The aim was to find, among 14 crystals of space group R3m, one whose Debye temperature is 227.6 K to within 10.0 K, calculating candidates one after another with PBEsol in the unnamed plane-wave code.

The table below lists the volume per atom of each candidate, as known from earlier calculations.

| candidate | volume per atom (Å³) |
|---|---|
| HfTiN2 | 13.091 |
| Cu3AgGe4P4S4 | 19.111 |
| TaWC | 12.942 |
| ZnAlSbSe | 25.858 |
| MgGaInS4 | 21.387 |
| Ga4SbAs2P | 23.421 |
| Al7Sb2As2P3 | 23.437 |
| MnInAsSe | 26.336 |
| NaMoSO | 13.372 |
| ZnAlSbTe | 28.563 |
| Mg2Cd2TeS3 | 25.756 |
| GeTe | 26.189 |
| AlIn3Sb3P | 30.620 |
| Hg5Te4Se | 33.346 |

In earlier results for crystals of space group R3m, the Debye temperature was mostly lower where the volume per atom was larger. The search uses this as a guide.

The search began with ZnAlSbSe, with a result of 271.5 K. Since the result is too high, we chose ZnAlSbTe, whose volume per atom is larger at 28.563 Å³, and obtained 250.4 K. A linear estimate from the last two results points to a volume per atom of about 31.486 Å³. Among those left, AlIn3Sb3P (30.620 Å³) is closest, with a result of 227.9 K. The target, 227.6 K, is thus matched within the tolerance, and the search ends with this crystal after three runs.